The question is at which biaxial strain in the (001) plane the minimum direct gap of ZrHfO4 (Pc) reaches 4.002 eV, within 0.020 eV, and PBEsol calculations in GPAW are used to find it. We can run the calculation at -4.5, -3, -1.5 and 0 % and at no other setting.

The search begins at 0 %, which gives 4.210 eV. The first run used the setting at the very end of the range, and its result was too high, so the search continued with the settings on the only side left, beginning with -1.5 %. It gave 4.127 eV. Since the value moved the right way but fell short, -4.5 % comes next and gives 3.800 eV. From a straight line through the last two runs, the target should be met at around -2.6 %. The closest setting is -3 %, and it gives 3.991 eV. The result is within the tolerance, which ends the search after four runs.